This search concerns Cd2TeSe (R-3m): which shear strain between [1-100] and [0001] gives a mean nearest-neighbour distance of 2.872 Å, within 0.003 Å? Each run is a PET-MAD-S 1.6 calculation in UPET 0.3.1. The settings available for the runs are 0, +1.5, +3 and +4.5 %, and no others.

The search opens with a run at 0 %, which gives 2.915 Å. The value from the first run, made at the extreme setting, is too high. With only one direction left, we take +1.5 % next. The result is 2.894 Å.

From the last two runs, a linear estimate points to +3.1 %. Rounding to the nearest available setting, we run at +3 % and obtain 2.873 Å. The result matches the target within the tolerance, so we stop here.